### A search over biaxial strain in the (100) plane for a chosen volume per atom of ScAlN2 (P4/mmm)

Calculations with r2SCAN in GPAW 26.7.0 were used to determine at which biaxial strain in the (100) plane the volume per atom of ScAlN2 (P4/mmm) came to 10.388 Å³, within 0.050 Å³. Runs were possible at -1.5, 0, +1.5 and +3 % and at no intermediate or further settings.

The first value obtained, at -1.5 %, was 9.797 Å³. The value so far was too low. Since stretching a crystal usually gives it more volume, the next run used 0 %, which gave 10.035 Å³. The result had moved towards the target but fell short, and the next run, at +3 %, gave 10.540 Å³. Drawing a straight line through the last two results placed the target near +2.1 %. The closest setting available was +1.5 %, and it gave 10.284 Å³. No setting met the tolerance. The neighbouring settings +1.5 % and +3 % bracketed the target of 10.388 Å³, and the nearer result came from +1.5 %, at 10.284 Å³. Linear interpolation between them placed the target at about +2.1 %.